The mean nearest-neighbour distance of GeSn3 (P-4m2) was calculated with the unnamed code at the PBE level for several values of the biaxial strain in the (001) plane, until a value of 2.7353 Å was reached within 0.0010 Å. Only the settings -2.4, -1.6, -0.8 and 0 % could be sampled in the calculations.

A value of 2.7601 Å resulted from the initial run at 0 %. The value obtained so far was too high. Since stretching a crystal usually moves its atoms apart, the search moved to -0.8 %, which gave 2.7515 Å. Linear estimation from the last two runs gives approximately -2.31 %. The calculation was therefore performed at -2.4 %, the nearest setting available, and gave 2.7349 Å. The target is thus reached at -2.4 %, with 2.7349 Å, after three runs in total.

The runs described above are summarized below in chronological order.

| strain (%) | mean nearest-neighbour distance (Å) |
|---|---|
| 0 | 2.7601 |
| -0.8 | 2.7515 |
| -2.4 | 2.7349 |